The question is which of 9 point defects in crystals that contain selenium has a change in volume per atom of 0.6 %, within 0.1 %. It is answered by calculating the change in volume per atom of the candidates one by one, with r2SCAN in VASP 6.6.1. Before the search is started, the known values of distance to the site's neighbours for the candidates are listed, taken from earlier calculations.

| candidate | crystal structure | defect | mean distance to neighbours (Å) |
|---|---|---|---|
| Cd4Se3S | P-43m | Ga-doped, cell of 32 atoms | 2.442 |
| Cd4TeSe3 | P3m1 | Sb-doped, cell of 32 atoms | 2.992 |
| ZnCuAgSnSe4 | I-4 | Bi-doped, cell of 32 atoms | 2.764 |
| Zn3CdSeS3 | R3m | 8.33% Au | 2.505 |
| HgSe | zinc blende | Cl-doped, cell of 32 atoms | 2.947 |
| HgCdSe2 | Pmn2_1 | 12.5% Bi | 2.833 |
| Zn2Cd4Se3S3 | P3m1 | I-doped, cell of 36 atoms | 3.016 |
| Hg4Se3S | P3m1 | P-doped, cell of 32 atoms | 2.463 |
| CdHgSeS | R3m | Te-doped, cell of 28 atoms | 2.787 |

For point defects in crystals that contain selenium, the distance to the site's neighbours and the change in volume per atom have mostly risen together in earlier results: a larger distance to the site's neighbours went with a larger change in volume per atom. The next candidate is chosen on this basis. The search is started with I-doped Zn2Cd4Se3S3. Its change in volume per atom comes out as 3.4 %. The value is too high. The next candidate is therefore P-doped Hg4Se3S, whose distance to the site's neighbours of 2.463 Å is smaller, and -0.5 % is found for it. This result is too low, so a crystal with a larger distance to the site's neighbours is chosen next: Bi-doped ZnCuAgSnSe4, whose distance to the site's neighbours is 2.764 Å. It gives 1.2 %. This result is too high, so a crystal with a smaller distance to the site's neighbours is chosen next: Zn3CdSeS3 with 8.33% Au, whose distance to the site's neighbours is 2.505 Å. It gives 0.6 %. With this crystal the target is reached, so no further candidates need to be calculated.